Worked exercise: finding the strain along [0001] under uniaxial stress that gives TiSiC2 (R3m) a chosen volume per atom

Our target is a volume per atom of 11.637 Å³ for TiSiC2 (R3m), with a tolerance of 0.010 Å³. The quantity to vary is the strain along [0001] under uniaxial stress. Calculations are done with PBEsol in the unnamed plane-wave code. The calculations are limited to the settings -1.6, -0.8, 0, +0.8 and +1.6 %.

Start with a run at 0 %. This gives 11.585 Å³. Physics helps here: stretching a crystal usually gives it more volume. The current value is too low. So we move to +0.8 %. Its result is 11.637 Å³. The tolerance is met. The search took two runs.